To find which of 8 crystals of space group P6_222 reached a density of states near the Fermi level of 0.841 states/eV per atom, within 0.009 states/eV per atom, candidates were calculated singly with revTPSS in VASP.

The mean atomic mass was already known for every candidate, as the table below lists.

| candidate | mean atomic mass (u) |
|---|---|
| WGe2 | 110 |
| VPb2 | 155 |
| Al2W | 79 |
| VSn2 | 96 |
| VSi2 | 36 |
| WAs2 | 111 |
| VAs2 | 67 |
| VGa2 | 63 |

Among crystals of space group P6_222, a higher mean atomic mass had mostly gone together with a lower density of states near the Fermi level in earlier results. The search made use of this.

First came WGe2, and its density of states near the Fermi level turned out to be 0.247 states/eV per atom. The result fell short, so a crystal with a lower mean atomic mass came next. VGa2, at 63 u, gave 0.842 states/eV per atom. This crystal met the target, and the search ended there.